A target lattice parameter a among crystals with the half-Heusler structure that contain nickel

The search covers 13 crystals with the half-Heusler structure that contain nickel. For each candidate, UPET calculates the lattice parameter a with PET-OMat-S. The target is 5.46 Å, with a tolerance of 0.03 Å.

The table below gives the known mean atomic mass of each candidate.

```
candidate  mean atomic mass (u)
TmNiSb                   116.46
YNiBi                    118.86
AlCoNi                    48.20
TmNiAs                   100.85
NiMoSi                    60.91
ScNiBi                   104.21
TmNiBi                   145.53
AlNiCu                    49.74
TbNiSb                   113.13
GdNiSb                   112.57
TmNiP                     86.20
TiNiSb                    76.11
ZnNiSb                    81.94
```

In earlier results for crystals with the half-Heusler structure that contain nickel, the mean atomic mass and the lattice parameter a mostly rise together. Candidates with a higher mean atomic mass are therefore expected to have a larger lattice parameter a. This guides the choice.

The first candidate is TmNiP. Its lattice parameter a comes out as 5.89 Å. The result lies above the target. The search moves to a lower mean atomic mass. The next candidate is AlNiCu, with 49.74 u. It yields 5.56 Å. This result is too high. The next candidate therefore has a lower mean atomic mass. It is AlCoNi, with a mean atomic mass of 48.20 u. Its result is 5.47 Å. This crystal is the one that was looked for. The search ends here.